For ZnAlGaSe4 (I-4), the aim is a minimum direct gap of 2.93 eV, within 0.01 eV, by adjusting the pressure. Each run is calculated with HSE06@PBE in GPAW. Structural relaxation had been carried out separately, with r2SCAN. No settings other than 0, 0.5, 1 and 2 GPa were accessible to the calculations.

At 1 GPa, the first run yields 2.96 eV.

The value exceeds the target, and the way to go is not yet known. A run at 0 GPa gives 2.88 eV.

A linear estimate from the last two runs puts the target near 0.63 GPa. The closest setting available is 0.5 GPa, which gives 2.92 eV.

This falls within the tolerance, which concludes the search.